A crystal with a band gap of 3.1 eV, within 0.2 eV, is sought among 9 crystals of 5 elements. One candidate at a time is calculated with HSE06@PBE in GPAW 26.7.0. The crystal structures had been relaxed beforehand with a different method, r2SCAN.

The table gives the known mean atomic mass for every candidate.

| candidate | structure | mean atomic mass (u) |
|---|---|---|
| BaCaSn4Pb2O12 | P4/mmm | 63 |
| Cs2InAgClF5 | I4mm | 62 |
| Ca2LiMg2B3N6 | Fmmm | 18 |
| Cs2AgBiI5Br | I4mm | 130 |
| ZrHfSiGeO8 | P2 | 42 |
| Cs2CdPbBr3Cl3 | Pmmm | 93 |
| BaSrHfSnO6 | P4/n | 62 |
| MgZnSiGeN4 | P1 | 31 |
| NaCdCO3F | P-6m2 | 31 |

Earlier results for crystals of 5 elements show that those with a higher mean atomic mass mostly have a smaller band gap. This guides the choice among the candidates.

The first calculation, for NaCdCO3F, gives 4.0 eV. This result is too high, so the next candidate should have a higher mean atomic mass. It is ZrHfSiGeO8, with a mean atomic mass of 42 u, and gives 6.3 eV. The value for ZrHfSiGeO8 went the wrong way. This shows that the mean atomic mass is not the only factor. Since the value is too high, Cs2CdPbBr3Cl3 is taken next for its higher mean atomic mass of 93 u. The result is 1.8 eV. The value lies below the target. The next choice is BaCaSn4Pb2O12, with a lower mean atomic mass of 63 u. It gives 3.1 eV. The crystal therefore meets the target. No further candidates were examined.